Among 10 crystals that contain nitrogen, a crystal with a transverse speed of sound of 5.3 km/s, within 0.1 km/s, is sought. Calculations with r2SCAN+rVV10 in VASP 6.6.1 are carried out for one candidate after another. The following table gives the known mean atomic mass of each candidate.

```
candidate    structure  mean atomic mass (u)
GaInN2            R-3m                    53
ScN          rock salt                    29
YN           rock salt                    51
In4AsPN2         P-42m                    74
GaIn3N4          P-43m                    59
Ca3PN            Pm-3m                    33
Sc2AlInN4         Cmmm                    36
YScN2           P4/mmm                    40
Ca3BiN           Pm-3m                    69
ScN        zinc blende                    29
```

The choice was guided by earlier results for crystals that contain nitrogen, in which the transverse speed of sound is mostly lower where the mean atomic mass is higher.

1. For the first candidate, ScN (rock salt), a value of 6.3 km/s is found.
2. Since the value is too high, a candidate with a higher mean atomic mass is chosen. YScN2 (40 u) gives 5.3 km/s.

A value of 5.3 km/s is obtained for YScN2, which meets the target after two runs.